Which of 14 crystals of space group P-3m1 has a volume per atom of 18.885 Å³, within 0.300 Å³? To find out, I calculated the volume per atom of the candidates one at a time with SevenNet-0 in SevenNet 0.13.0. Below is the mean atomic mass of every candidate, which did not need to be calculated:

```
candidate   mean atomic mass (u)
MnPtSe2                      102
Ti4W2CN                       73
AgAuPd2Sn2                   126
Al3Pd2                        59
Al3Pt2                        94
Al3Ni2                        40
PdPtSe2                      115
TiNbAlC                       45
CuAuSn2                      124
Sc2GaN3                       34
Fe3Co2Pt                      80
Sc2AlN3                       26
Na2LiFeF6                     22
CdCu2SiO4                     41
```

In earlier results for crystals of space group P-3m1, the mean atomic masses and volumes per atom mostly rise together, a higher mean atomic mass going with a larger volume per atom. I used this when choosing among the candidates.

For Fe3Co2Pt, the first candidate, the result was 12.275 Å³.

To bring the value up, the next crystal needed a higher mean atomic mass. I took AgAuPd2Sn2, with 126 u, and the result was 18.711 Å³.

This crystal is therefore the one sought, found after two runs.